# Matching a target ionisation energy within a set of films that contain lithium

Among 14 films that contain lithium, the goal is an ionisation energy of 6.0 eV, within 0.2 eV. Candidates are calculated individually with PBEsol using VASP.

The band gap values below come from earlier calculations, one for each candidate.

| candidate | crystal structure | film | band gap (eV) |
|---|---|---|---|
| LiLaSb2(100) | P4/nmm | 6.5 Å | 0.5 |
| NaLiAl2O4(010) | C2/m | 4.3 Å | 2.4 |
| Na2Li3Br5(001) | – | 14 Å, Na at the surface | 4.7 |
| LiInS2(11-20) | R3m | 7.5 Å | 2.5 |
| Li2Cu4S3(001) | – | 8 Å, Li at the surface | 0.5 |
| Li3Al2GaO6(100) | C2/m | 13.0 Å | 2.5 |
| Li4PC2N3(110) | Amm2 | 6.0 Å | 3.0 |
| Li2ScInO4(100) | I-4m2 | 10.6 Å | 2.6 |
| LiGeBO4(100) | I-4 | 11.3 Å | 3.5 |
| LiBr(11-20) | – | 8 Å, Br at the surface | 5.0 |
| Li3Cu2I5(001) | – | 15 Å, Cu at the surface | 0.6 |
| Li3ICl2(110) | I4/mmm | 5.5 Å | 5.1 |
| Li4NCl(11-20) | R-3m | 7.2 Å | 1.5 |
| Li2ZnGeO4(010) | C2/m | 7.3 Å | 2.3 |

Earlier results for films that contain lithium suggest that a larger band gap usually goes with a higher ionisation energy, and we use that to guide the choice.

1. I started with Li3ICl2(110), whose ionisation energy comes out as 6.7 eV.
2. Too high, so the next choice is Na2Li3Br5(001), whose band gap is smaller at 4.7 eV. The result is 6.1 eV.

So this is the one, and the search ends after two runs.